The aim is to find the biaxial strain in the (010) plane that gives AlCu (P-1) a mean nearest-neighbour distance of 2.4605 Å, within 0.0020 Å. This is worked out with a series of calculations using r2SCAN in VASP 6.6.1. Results can be obtained for 0, +0.8, +1.6 and +2.4 % and nothing in between.

A first calculation at 0 % yields 2.4457 Å. Physics gives a clear hint here, since stretching a crystal usually moves its atoms apart. As the value so far is too low, the next step is +1.6 %, which yields 2.4665 Å. The last two runs, joined by a straight line, reach the target at roughly +1.14 %. So the next run is at +0.8 %, the nearest setting available, giving 2.4559 Å. No setting hits the target. The target of 2.4605 Å lies between the results for +0.8 % and +1.6 %, two neighbouring settings, yet neither comes within the tolerance. The closest is +0.8 %, at 2.4559 Å. A straight line between the two results would reach the target at about +1.15 %.